The aim is to find the biaxial strain in the (001) plane giving SrY2CoO5 (Immm) a strain normal to the plane of 0.83 %, accurate to 0.20 %. Each run is a PBEsol calculation in the unnamed plane-wave code. Any answer must be taken from the settings that can actually be run, which are -2.4, -1.2, +1.2 and +2.4 %.

We start at −2.4 %, which gives 1.56 %. As a crystal that is stretched in a plane usually gets thinner across it, and the result so far is too high, +1.2 % is tried next. It yields −0.75 %. A straight line through the last two runs reaches the target at about −1.3 %. The nearest available setting is −1.2 %, which gives 0.76 %. The result lies within the tolerance, which ends the search after three runs.